This search goes through 13 crystals that contain titanium one at a time, calculating the Debye temperature with PET-OMAD-S in UPET, until one reaches 679 K within 10 K. Known values of the mean atomic mass for the candidates are as follows.

```
candidate          structure  mean atomic mass (u)
Mg2TiSiO6                 R3                  22.1
Hf2TiNbN4             Pmn2_1                  69.2
Ti4AlGaC2              P-3m1                  39.0
Hf2TiC3               I4/mmm                  73.5
Zr3TiO8                 C222                  37.5
ZrTiPd2Si4                Pm                  58.0
Hf2TiC2N               P-3m1                  73.8
TiNb2C3                 Immm                  45.0
TiRh3             Cu3Au type                  89.1
TiSiSe                P4/nmm                  51.6
TiNbAlC                P-6m2                  44.9
SrTiO3      cubic perovskite                  36.7
TiNiSn          half-Heusler                  75.1
```

Going by earlier results for crystals that contain titanium, candidates with a higher mean atomic mass should mostly have a lower Debye temperature, so the choice is made on that basis.

1. First up is Ti4AlGaC2: its Debye temperature comes out at 631 K.
2. Too low. A lower mean atomic mass should help, so SrTiO3 (36.7 u) comes next, giving 675 K.

This is the crystal sought, so the search ends here.